## Crystals of space group Amm2 that contain carbon: selection of a candidate by mean nearest-neighbour distance

The question addressed is which of 11 crystals of space group Amm2 that contain carbon reaches a mean nearest-neighbour distance of 1.5971 Å, within 0.0300 Å. The mean nearest-neighbour distance is obtained candidate by candidate from PET-OMat-S calculations in UPET.

The following table gives the known mean atomic mass for every candidate.

| candidate | mean atomic mass (u) |
|---|---|
| NbWMoC3 | 68.12 |
| SiC7 | 14.02 |
| TaNb4CN4 | 62.06 |
| KB2C6 | 14.75 |
| MnCrC2 | 32.74 |
| Si3Ge2SnC2 | 46.53 |
| Ta2CS | 101.49 |
| Ge3Sn4C | 88.09 |
| Si7C | 26.08 |
| HfTa3CN3 | 96.92 |
| Si2Ge3Sn2C | 65.44 |

Earlier results for crystals of space group Amm2 that contain carbon show that those with a higher mean atomic mass mostly have a larger mean nearest-neighbour distance. This guides the choice of candidates. Starting with Ge3Sn4C, one obtains a mean nearest-neighbour distance of 2.4634 Å. The value is above the target. A lower mean atomic mass is therefore sought, and KB2C6 (14.75 u) is calculated next, giving 1.6322 Å. Since the result is too high, the search moves to a lower mean atomic mass. The candidate SiC7, whose mean atomic mass is 14.02 u, gives 1.5955 Å. This result matches the target within the tolerance, so the crystal is the one being looked for. The search required three runs.